Formation energy across a set of crystals of three elements

The aim is to find, among 15 crystals of three elements, one with a formation energy of -2.333 eV/atom within 0.100 eV/atom. Candidates are calculated one after the other with PBEsol in VASP 6.6.1. Earlier calculations give the mean nearest-neighbour distance for every candidate, as shown in the following table.

```
candidate          mean nearest-neighbour distance (Å)
GaIn3P4 (Cmmm)                                  2.6435
MgZn2Se3 (Imm2)                                 2.4615
K2LiAs (P6_3/mmc)                               3.0919
TiGaP (P-62m)                                   2.5181
Ti3NO3 (R-3m)                                   1.9288
WAsO4 (I4_1/a)                                  1.9261
In5B3N8 (Cmm2)                                  1.8505
HfTiO4 (P-42_1m)                                1.9694
Cu2AgSn (Pmmn)                                  2.6993
Fe6CoPt (Amm2)                                  2.4526
VPO5 (C2/m)                                     1.5512
K8Se3S (Pm-3m)                                  3.2390
ZnCu5O6 (P-3m1)                                 2.0944
Sc5AlN6 (C2/m)                                  2.1757
Hf3VO8 (Immm)                                   1.9879
```

Earlier results for crystals of three elements show that those with a larger mean nearest-neighbour distance mostly have a higher formation energy. This trend guides the choice of candidates. For the first candidate, K2LiAs, the formation energy comes out as -0.414 eV/atom. This lies above the target. With its smaller mean nearest-neighbour distance of 2.4615 Å, MgZn2Se3 is calculated next and gives -0.838 eV/atom. The result exceeds the target. The next candidate therefore has a smaller mean nearest-neighbour distance: In5B3N8 (1.8505 Å), which gives -0.029 eV/atom. The result for In5B3N8 moved away from the target, against the rule of thumb, so the mean nearest-neighbour distance is not all that counts. The search continues. Being above the target, this calls for a smaller mean nearest-neighbour distance. VPO5, at 1.5512 Å, gives -2.316 eV/atom. This result lies within the tolerance, so this crystal is the one looked for.